Goal: an effective electron mass of 0.301 mₑ, within 0.030 mₑ, among 12 crystals of three elements. One candidate per run, calculated with LDA in Quantum ESPRESSO.

Each candidate's band gap, as obtained in earlier calculations, is given here.

```
candidate         structure  band gap (eV)
TiGeC2               P6_3mc            1.1
Zn5TeS4               I-4m2            1.0
TaCoSn         half-Heusler            1.1
Ga3InO6                  R3            2.4
B2SbAs                  R3m            0.6
BaZrO3     cubic perovskite            3.2
GaIn5P6                  Pm            0.6
Li2SiN2              I4/mmm            0.7
Al4Sb3As              P-43m            0.8
Ba2TeS               P4/mmm            1.4
B2PN                  P-4m2            0.4
LaScO3                 P3m1            3.6
```

Within crystals of three elements, candidates with a larger band gap have mostly shown a larger effective electron mass in earlier results, which directs the selection. Run 1: B2PN, giving 0.235 mₑ. Next, with a larger band gap: B2SbAs (0.6 eV), giving 0.303 mₑ. This is the crystal being looked for. The search ends after two runs.